Which of the 10 crystals that contain gallium has a formation energy of -1.28 eV/atom, within 0.05 eV/atom, is found by calculating candidates in turn with PBEsol in Quantum ESPRESSO. From earlier calculations, the volume per atom of every candidate is known. The values are:

| candidate | structure | volume per atom (Å³) |
|---|---|---|
| GaIrO4 | I4_1md | 10.3 |
| GaInN2 | R3m | 13.4 |
| ZnGa2SiO6 | P4/mmm | 9.9 |
| GaBAs2 | P-4m2 | 17.8 |
| ScGa3O6 | P-3m1 | 10.6 |
| Ga3InC6N12 | R3 | 12.1 |
| GaAl3N4 | P-43m | 10.7 |
| Ga4InBN6 | P3m1 | 11.1 |
| Ga3InN4 | P-43m | 12.3 |
| ZnGaAgPt | F-43m | 15.1 |

Among crystals that contain gallium, a larger volume per atom has mostly gone with a higher formation energy in earlier results. The search uses this as a guide. ScGa3O6 is calculated first and gives -2.32 eV/atom. Too low, so a larger volume per atom is chosen: ZnGaAgPt, at 15.1 Å³. Result: -0.16 eV/atom. A straight line through the last two results puts the target at a volume per atom of about 12.8 Å³. Of the remaining candidates, Ga3InN4 comes nearest (12.3 Å³). It gives -0.42 eV/atom. Too high, so a smaller volume per atom is chosen: GaAl3N4, at 10.7 Å³. Result: -1.28 eV/atom. The result is within the tolerance, so this is the crystal that was looked for.